The biaxial strain in the (001) plane at which CrP (Pnma) reaches a target density

The aim is to find the biaxial strain in the (001) plane that gives CrP (Pnma) a density of 5.816 g/cm³, to within 0.009 g/cm³. We run calculations with r2SCAN in VASP 6.6.1 to find it. The runs are limited to -0.75, 0, +0.75 and +1.5 %.

We start at +0.75 %. The result is 5.689 g/cm³. The result was too low, so the setting had to change. From physics, stretching a crystal usually lowers its density. This points to -0.75 %, which gave 5.810 g/cm³. This result is within the tolerance. The search took two runs in total.